I looked for a crystal among 13 crystals that contain magnesium whose minimum direct gap is 1.76 eV to within 0.20 eV, computing one at a time with PBE0@PBE in GPAW. Geometries come from an earlier relaxation with PBEsol.

Known mean atomic mass of each candidate:

```json
[
  {"candidate": "BaMg2Sb2 (P-3m1)", "mean atomic mass (u)": 86},
  {"candidate": "MgCdTe2 (P3m1)", "mean atomic mass (u)": 98},
  {"candidate": "Mg2ZnO3 (Immm)", "mean atomic mass (u)": 27},
  {"candidate": "Mg2Cd4Te3S3 (P3m1)", "mean atomic mass (u)": 81},
  {"candidate": "Mg3Cd3Te5Se (Cm)", "mean atomic mass (u)": 94},
  {"candidate": "RbMgF3 (P6_3/mmc)", "mean atomic mass (u)": 33},
  {"candidate": "Mg3Sb2 (P-3m1)", "mean atomic mass (u)": 63},
  {"candidate": "Mg2ZnHgTe4 (Cm)", "mean atomic mass (u)": 103},
  {"candidate": "Mg3Se2S (I-4m2)", "mean atomic mass (u)": 44},
  {"candidate": "MgHgTeSe (R3m)", "mean atomic mass (u)": 108},
  {"candidate": "MgZn2CdO4 (Pm)", "mean atomic mass (u)": 41},
  {"candidate": "NaMgBO3 (C2/c)", "mean atomic mass (u)": 18},
  {"candidate": "Mg3Zn2O5 (Immm)", "mean atomic mass (u)": 28}
]
```

The choice uses a trend from earlier results for crystals that contain magnesium: where the mean atomic mass is higher, the minimum direct gap is mostly smaller.

First up: Mg2ZnO3, giving 5.96 eV.

Too high. A higher mean atomic mass should help, so BaMg2Sb2 (86 u) comes next and yields 2.82 eV.

A straight line through the last two results puts the target at a mean atomic mass of about 106 u. Closest among those left is MgHgTeSe (108 u), which gives 1.67 eV.

It matches 1.76 eV, which ends the search after three runs.